Among 12 crystals that contain chlorine, one with a density of 3.240 g/cm³, within 0.100 g/cm³, is sought. Calculations use PET-MAD-S 1.6+D3(BJ) in UPET 0.3.1, one candidate per run.

The candidates, with their known mean atomic mass:

| candidate | structure | mean atomic mass (u) |
|---|---|---|
| K2AlAgCl6 | Fm-3m | 43 |
| ScAuCl4 | C2/m | 64 |
| CuBiSeCl2 | Cmcm | 84 |
| Cs2Sn2Br3Cl3 | Pmm2 | 85 |
| Ca3NCl3 | Pm-3m | 34 |
| MgCl2 | fluorite | 32 |
| KClO3 | P2_1/m | 25 |
| ScTaCl8 | P2 | 51 |
| BaClF | P4/nmm | 64 |
| BiTeCl | P6_3mc | 124 |
| Cs2PdCl6 | Fm-3m | 65 |
| CaCl2O4 | Ccce | 25 |

Earlier results for crystals that contain chlorine mostly pair a higher mean atomic mass with a higher density. The next candidate is chosen on that basis.

Candidate one, Cs2Sn2Br3Cl3, yields 3.876 g/cm³. Cs2PdCl6 follows, chosen for its lower mean atomic mass of 65 u. Result: 3.696 g/cm³. To bring the value down, ScTaCl8 (mean atomic mass 51 u, so lower) is tried: 3.241 g/cm³. The result lies within the tolerance, so the search stops at this crystal.